# Selecting from crystals that contain selenium by band gap

Which of 14 crystals that contain selenium has a band gap of 1.013 eV, to within 0.060 eV? We calculate the band gap with PBEsol in the unnamed plane-wave code, one candidate at a time.

We already have the mean atomic mass for all candidates. These values are listed here.

```
candidate            mean atomic mass (u)
InGeSbSe4 (I-4m2)                      89
Mg5Se2S3 (Cm)                          38
GeSn2TeSe3 (Cm)                        96
Zn2TeSe (I-42d)                        84
Li2YSbTeSe3 (Pm)                       74
FeSe2 (Pnnm)                           71
ScGaCu2Se4 (I-4)                       70
In2Ag2TeSe3 (Fmm2)                    101
Sr2Au2SeSF2 (P4mm)                     90
Zn2SeS (R3m)                           60
ZrTiSe4 (P-4m2)                        76
La2NiSiSe6 (P4/mmm)                    84
Ga2HgSe2 (C2/m)                       100
Cd4Hg2Te3Se3 (P3m1)                   123
```

The choice is guided by what earlier results show for crystals that contain selenium, namely that a higher mean atomic mass mostly comes with a smaller band gap. We calculate Cd4Hg2Te3Se3 first and obtain 0.000 eV. The result lies below the target. We therefore move to GeSn2TeSe3, with a lower mean atomic mass of 96 u, and obtain 0.000 eV. Since this falls short, we choose a candidate with a lower mean atomic mass, namely FeSe2 (71 u). Its result is 0.339 eV. The value is below the target, so we turn to a crystal with a lower mean atomic mass. For Mg5Se2S3, at 38 u, the result is 2.724 eV. Fitting a straight line to the last two results gives a mean atomic mass of about 62 u for the target. The best match left is Zn2SeS, with 60 u, and it gives 1.423 eV. A linear estimate based on the last two results suggests a mean atomic mass of about 67 u. We therefore calculate ScGaCu2Se4, whose mean atomic mass of 70 u is the nearest remaining, and find 1.051 eV. The search is therefore over: this crystal meets the requirement.